# Locating a crystal of a given formation energy among crystals that contain zinc

We ask which of 11 crystals that contain zinc has a formation energy of -0.65 eV/atom, within 0.03 eV/atom, and calculate the formation energy one candidate at a time with PBEsol in VASP 6.6.1.

From earlier calculations, the mean nearest-neighbour distance of each candidate is known:

```
candidate           mean nearest-neighbour distance (Å)
MgZn3Te4 (P3m1)                                  2.6454
MgZn5Te3S3 (P3m1)                                2.4537
MgZn2SeS2 (I-4m2)                                2.3747
Zn2BeS3 (P3m1)                                   2.2052
MgZrZnRu (F-43m)                                 2.7748
Zn2Cd4SeS5 (P3m1)                                2.4401
ZnCu2GeTe4 (Ama2)                                2.5555
ZnIn3Se3S (Pm-3m)                                2.8131
Mg2Zn9SnO12 (P31m)                               1.9860
ZnSiCS (P3m1)                                    2.0319
Zn6SeS5 (P-4m2)                                  2.3332
```

Among crystals that contain zinc, a larger mean nearest-neighbour distance mostly goes with a higher formation energy, according to earlier results. The search uses this to pick the next candidate. The first candidate is MgZrZnRu, and its formation energy comes out as -0.21 eV/atom. The result exceeds the target. We therefore pick ZnCu2GeTe4, whose mean nearest-neighbour distance is smaller at 2.5555 Å, and obtain -0.10 eV/atom. The rule of thumb fails for ZnCu2GeTe4, whose result moves away from the target, showing that the mean nearest-neighbour distance does not settle everything. The search proceeds. Since the value lies above the target, we choose a smaller mean nearest-neighbour distance and calculate Zn2BeS3 (2.2052 Å), which gives -0.87 eV/atom. A linear estimate from the last two results suggests a mean nearest-neighbour distance of about 2.3053 Å. Among those left, Zn6SeS5 is closest with 2.3332 Å. Its result is -0.78 eV/atom. A linear estimate from the last two results suggests a mean nearest-neighbour distance of about 2.5181 Å. Among those left, MgZn5Te3S3 is nearest, at 2.4537 Å. Its result is -0.65 eV/atom. That matches the target of -0.65 eV/atom, and the search stops after five runs.